Our aim is to find the pressure at which MgCu2SnS4 (P-3m1) has a mean nearest-neighbour distance of 2.201 Å, within 0.002 Å. To this end we carry out a series of PBE calculations in VASP. In answering this, we are restricted to the settings at which a run can be made, namely 0, 2, 4 and 6 GPa.

Starting at 0 GPa, we obtain 2.249 Å. To correct a value that is too high, we use the fact that pressure usually brings the atoms closer together. It points to 2 GPa as the next setting, for which we find 2.230 Å. Since the last step helped but did not reach the target, we go further, to 6 GPa, where the calculation gives 2.202 Å. Since this is within the tolerance of the target, the search ends at this point.

All of the runs described above appear in the table below, which keeps them in the order in which they were made.

| pressure (GPa) | mean nearest-neighbour distance (Å) |
|---|---|
| 0 | 2.249 |
| 2 | 2.230 |
| 6 | 2.202 |